Finding a crystal with a wanted band gap among crystals of space group P1

We calculate the band gap of 8 crystals of space group P1 with PBE+D3 in SIESTA 5.4.2, one candidate at a time, until one comes within 0.05 eV of 1.71 eV.

Each candidate's mean nearest-neighbour distance is known from previous calculations and is listed below.

| candidate | mean nearest-neighbour distance (Å) |
|---|---|
| Mg2Zn4CdSnO8 | 2.0243 |
| Si3GeAs4O2 | 1.9906 |
| Si2SnS2O4 | 1.7877 |
| Zn4Si2GeSnN8 | 1.8715 |
| Si2SnS5O | 2.0262 |
| SiGe3As4O2 | 2.0590 |
| AlInP6O18 | 1.5739 |
| MgZn2SnO4 | 2.0232 |

For crystals of space group P1, earlier calculations suggest that as mean nearest-neighbour distance rises, band gap tends to fall. The choice of the next candidate follows this trend. Our first calculation is for SiGe3As4O2, with a result of 0.45 eV. Too low, so we pick a candidate with a smaller mean nearest-neighbour distance. Si3GeAs4O2 has 1.9906 Å and gives 0.69 eV. Below target. Going to a smaller mean nearest-neighbour distance, we calculate Si2SnS2O4 (1.7877 Å) and get 1.63 eV. That is too low, so we move to a crystal with a smaller mean nearest-neighbour distance: AlInP6O18, at 1.5739 Å. It gives 4.56 eV. The search ends here without a match. Based on the results so far and the rule that guided the search, the wanted crystal should have a mean nearest-neighbour distance between 1.5739 Å and 1.7877 Å, but none of the untried candidates falls in that range. The closest result came from Si2SnS2O4, at 1.63 eV.